Target: a volume per atom of 20.80 Å³ for SiGe (wurtzite), to within 0.03 Å³, by varying the strain along [11-20] under uniaxial stress. Calculations were done with PET-OMAD-S in UPET. Calculations can only be run at the following settings: -4.5, -3, -1.5 and 0 %.

A first calculation at 0 % yields 21.19 Å³.

Stretching a crystal usually gives it more volume, as is well established. With the value too high, the search moves to -3 % and obtains 20.82 Å³. This is close enough to 20.80 Å³, and the search ends after two runs.